At which share of Zr replaced by Hf would the linear thermal expansion coefficient at 300 K of ZrC (rock salt) come to 4.42 ×10⁻⁶/K, within 0.09 ×10⁻⁶/K? We answered this with PET-OMAD-S runs in UPET. Runs were possible only at 0, 25, 50, 75 and 100 %.

At 75 %, the first result was 6.20 ×10⁻⁶/K.

The value was above the target, and the direction was not yet known, so we tried 25 % next. This gave 4.61 ×10⁻⁶/K.

The change was in the right direction but too small, so we went on to 0 %, which gave 4.38 ×10⁻⁶/K.

This met the target of 4.42 ×10⁻⁶/K within the tolerance after three runs in total.